Which strain along [1-100] under uniaxial stress brings the mean nearest-neighbour distance of GaIn3P4 (P3m1) to 2.4787 Å, within 0.0005 Å? Calculations with PBEsol, carried out in VASP 6.6.1, settle this. Runs are possible at -1, 0, +1 and +2 % and at no other setting.

Starting at 0 %, we obtain 2.4766 Å. At this stage the value is too low. Because stretching a crystal usually moves its atoms apart, the search moves to +2 %. The result is 2.4812 Å.

By a linear estimate, the target lies at about +0.9 %. The closest setting we can use is +1 %, which gives 2.4788 Å. This meets the target of 2.4787 Å within the tolerance. The search stops after three runs.